## Tuning the minimum direct gap of AlGa2P3 (P3m1) by biaxial strain in the (11-20) plane

Goal: a minimum direct gap of 1.57 eV for AlGa2P3 (P3m1), within 0.02 eV, by choice of biaxial strain in the (11-20) plane. The runs are done with LDA in SIESTA 5.4.2. All structures had been relaxed beforehand with PBE. Only the settings -1, -0.5, 0, +0.5 and +1 % are available for runs.

Starting at 0 % gives 1.70 eV. The result exceeds the target. A second run at -1 % is needed to see the trend, and it yields 1.72 eV. Moving this way made things worse, so we turn to +1 %. This gives 1.54 eV. Fitting a straight line to the last two results puts the target near +0.67 %. The run at +0.5 %, the nearest setting, gives 1.62 eV. The settings +0.5 % and +1 % are neighbours, and the target of 1.57 eV lies between their results. Neither result is within the tolerance. The closest is +1 %, with 1.54 eV. A straight line between the two results reaches the target at about +0.81 %.

The table gives each of these runs in the order in which they were carried out.

```
strain (%),minimum direct gap (eV)
0,1.70
-1,1.72
1,1.54
0.5,1.62
```